**Tuning the volume per atom of NiAs (NiAs type) by biaxial strain in the (0001) plane**

The aim is to find the biaxial strain in the (0001) plane at which NiAs (NiAs type) has a volume per atom of 13.809 Å³, within 0.020 Å³. Method: LDA in SIESTA 5.4.2. Calculations can be done at 0, +0.75, +1.5 and +2.25 % and at no other setting.

Starting at +1.5 % gives 13.901 Å³. +0.75 % comes next, because stretching a crystal usually gives it more volume and the value so far is too high. It gives 13.801 Å³.

That result is close enough to 13.809 Å³. The search stops after two runs. By interpolation, 13.809 Å³ itself corresponds to about +0.810 %.